**Search for the pressure at which CaCrO4 (I4_1/amd) reaches a target volume per atom**

For CaCrO4 (I4_1/amd), the pressure is varied until the volume per atom is 12.746 Å³ within 0.060 Å³. All runs use PET-OMAD-S in UPET. The available settings are limited to 0, 2.5, 5 and 10 GPa.

A first run at 0 GPa yields 13.477 Å³. The value so far is too high. Since pressure lowers the volume per atom, the next run uses 2.5 GPa, which gives 13.067 Å³. By a straight line through the last two runs, the target lies near 4.5 GPa. At 5 GPa, the nearest available setting, the result is 12.727 Å³. This meets the target within the tolerance. The search ends after three runs.